### Search over biaxial strain in the (110) plane for the density of Ta2Si (I4/mcm)

Calculations with PBEsol in the unnamed plane-wave code were used to find the biaxial strain in the (110) plane at which the density of Ta2Si (I4/mcm) came to 13.12 g/cm³, to within 0.03 g/cm³. Runs were available for 0, +1, +2 and +3 %, and only for these.

Starting at 0 %, the calculation returned 13.65 g/cm³.

+1 % was run next and gave 13.48 g/cm³. It lay on the side indicated by physics, since stretching a crystal usually lowers its density and the value so far had been too high.

The straight line through the last two points crossed the target at about +3.1 %. At +3 %, the nearest setting, the result was 13.13 g/cm³.

The result lay within the tolerance of the target, so no further runs were made.